Target: volume per atom of Li2MnN2 (P-3m1) equal to 8.383 Å³, within 0.007 Å³. The strain along [1-100] under uniaxial stress needed is found from LAK calculations in VASP. Only the settings -1.5, -0.75, 0, +0.75 and +1.5 % are available for calculation.

The first run is made at 0 %. Result: 8.424 Å³. Result so far: too high. It is known that stretching a crystal usually gives it more volume. Accordingly, −0.75 % was run next and gave 8.387 Å³. This is within the tolerance, and the search ends.